## CsSnI3 (cubic perovskite): finding the strain along [001] under uniaxial stress that gives a target density

To find the strain along [001] under uniaxial stress at which CsSnI3 (cubic perovskite) has a density of 4.390 g/cm³, within 0.007 g/cm³, a series of PBEsol calculations was run in CP2K. Runs can be performed at -2, -1, 0, +1 and +2 %, and at no settings in between.

At 0 %, the first calculation gives a value of 4.323 g/cm³. At this point the result is too low. It is known that stretching a crystal usually lowers its density. This points the search toward −1 %, where the value is 4.359 g/cm³.

According to a straight line through the previous two runs, the target lies at about −1.9 %. At −2 %, the setting closest to this, the calculation gives 4.394 g/cm³. The value is close enough to the target, and the search ends after three runs.